## Searching crystals that contain niobium for a wanted mean nearest-neighbour distance

Which crystal should we pick? The candidates are 13 crystals that contain niobium. The goal is a mean nearest-neighbour distance of 2.673 Å, within 0.040 Å. We compute the mean nearest-neighbour distance of each candidate separately, with r2SCAN in VASP 6.6.1. The table below lists the mean atomic mass of each candidate. These values are already known.

```
candidate              mean atomic mass (u)
NbRhSn (half-Heusler)                   105
Nb3W (Fm-3m)                            116
NbAlO4 (P-4m2)                           31
RbNbO3 (Amm2)                            45
Nb5Te4 (I4/m)                           108
TaNb3P4 (Pmm2)                           73
Nb4AsP3 (C2)                             67
Hf2NbAlO8 (I-4)                          50
ZrNb2Pb3O9 (P4/mmm)                      70
NbH2 (fluorite)                          32
NbNi3 (Pmmn)                             67
Ti3NbSi8 (Amm2)                          38
TaNbN (P31m)                             96
```

For crystals that contain niobium, past results show a trend. When the mean atomic mass is higher, the mean nearest-neighbour distance is mostly larger as well. We let this guide the search.

Our first calculation is for NbH2. It gives 1.968 Å. Since the value is too low, a crystal with a higher mean atomic mass is chosen next. This is NbRhSn, with 105 u, and it gives 2.671 Å. This crystal meets the target, 2.673 Å, and we stop after two runs.